### Search for the biaxial strain in the (001) plane that gives In4SbAs3 (P-43m) the wanted density

Here the question is at what biaxial strain in the (001) plane the density of In4SbAs3 (P-43m) comes to 5.478 g/cm³ within 0.006 g/cm³, and it is answered by PBEsol calculations run in VASP. Runs are restricted to 0, +1, +2 and +3 %.

At 0 %, the initial value is 5.609 g/cm³. Given that stretching a crystal usually lowers its density, and that the value so far is too high, the next setting is +1 %. It gives 5.566 g/cm³. Next, +3 % is chosen as the available setting nearest to +3.0 %, where a straight line through the last two results meets the target. It gives 5.480 g/cm³. That is close enough to 5.478 g/cm³, and the search concludes after three runs.